We are looking for an elastic constant C33 of 189.2 GPa, within 10.0 GPa, among 12 crystals of four elements. The elastic constant C33 is calculated for one crystal at a time, with PET-OMat-S in UPET 0.3.1. From earlier calculations we already know the volume per atom of every candidate:

| candidate | structure | volume per atom (Å³) |
|---|---|---|
| GaCu2AgSe4 | I-42m | 23.01 |
| Lu2FeRuSi2 | P-4m2 | 17.71 |
| InTlCu2S4 | I-4 | 22.33 |
| YGa2Ni2C | I4/mmm | 15.25 |
| TiWCS | P-6m2 | 12.67 |
| CoCuRhMo | I-4m2 | 12.95 |
| Na2MnCoAs2 | P-4m2 | 18.30 |
| Sc2AlFeO6 | R-3 | 10.71 |
| MgBe3SeS3 | R3m | 17.13 |
| YSc2GaN4 | I4/mmm | 12.08 |
| TiTaNb2C2 | P3m1 | 13.94 |
| Mn2CdSnO6 | P-3m1 | 12.49 |

For crystals of four elements, earlier results show the volume per atom and the elastic constant C33 mostly moving in opposite directions, so a larger volume per atom suggests a lower elastic constant C33. That guides our choice. First up is CoCuRhMo, with a result of 282.9 GPa. Too high a result points to a larger volume per atom, and YGa2Ni2C, at 15.25 Å³, is calculated next, yielding 231.2 GPa. The last two results define a straight line that meets the target at a volume per atom of around 17.12 Å³. The nearest remaining crystal is MgBe3SeS3 (17.13 Å³), which gives 176.1 GPa. At this point the exercise has a clear outcome. Following the rule, the wanted crystal should have a volume per atom from 15.25 Å³ to 17.13 Å³, but no untried candidate lies in that interval. Of the crystals we did compute, MgBe3SeS3 came nearest, with 176.1 GPa. In all, the search took three runs.